For VH2 (fluorite), we search for the biaxial strain in the (001) plane that brings the volume per atom to 5.943 Å³, within 0.005 Å³. Each run uses PBEsol in the unnamed code. The available runs use -1.5, -1, -0.5 and 0 %, and nothing lies in between.

Starting at 0 %, we find 6.017 Å³.

The current result is too high. Since stretching a crystal usually gives it more volume, the next run moves to -0.5 %, which gives 5.981 Å³.

The last two runs, joined by a straight line, point to about -1.03 %. At -1 %, the nearest available setting, we find 5.946 Å³.

The search ends after three runs, at -1 %, where the value of 5.946 Å³ meets the target of 5.943 Å³.